Among 12 crystals that contain barium, I look for one with a mean nearest-neighbour distance of 2.289 Å, allowing 0.010 Å either way. Each candidate is calculated separately with SevenNet-l3i5 in SevenNet. I do not need to calculate the mean atomic mass. It is known for all candidates and listed here.

```
candidate     structure  mean atomic mass (u)
BaSr2Ru3O9         Cmmm                 50.65
BaZr2PbO6          Pmm2                 62.30
Ba3PbS2O10           Cm                 52.71
BaSrPb2O6          Imm2                 73.53
Ba3W2O8            R-3m                 69.82
Ba2NbBiO6        P4/mmm                 67.25
BaSrZr2O6          Amm2                 50.34
Ba3Hf3Al2As2      P-4m2                115.13
Ba2TaRuO6        P4/mmm                 65.27
BaGeF6             R-3m                 40.49
BaCaNb2O6          P4mm                 45.92
Ba2SnPbO6          I4/m                 69.66
```

Among crystals that contain barium, a higher mean atomic mass mostly goes with a larger mean nearest-neighbour distance, as earlier results show. This tells me which candidate to try.

I start with Ba3W2O8, whose mean nearest-neighbour distance comes out as 2.078 Å.

The value falls short of the target, so I move to BaSrPb2O6, whose mean atomic mass of 73.53 u is higher. The calculation gives 2.284 Å.

This crystal meets the requirement, so no further candidates need to be checked.